In this exercise we ask at which biaxial strain in the (001) plane the mean nearest-neighbour distance of Mg2SiO4 (spinel) reaches 1.7798 Å, within 0.0003 Å. We answer the question with PET-MAD-S 1.6 calculations in UPET. The calculations in this exercise can only be run at the following settings: -1.6, -0.8, 0, +0.8 and +1.6 %.

Our first run is at 0 %, and it comes out at 1.7780 Å. Since the value is too low and stretching a crystal usually moves its atoms apart, there is no need to test settings on the other side. The next run, at +0.8 %, produces 1.7788 Å.

A linear estimate from the last two runs puts the target at roughly +1.80 %. The nearest setting available is +1.6 %, which gives 1.7796 Å. Since the value now falls within the tolerance, no further runs are needed, and the search finishes after three runs.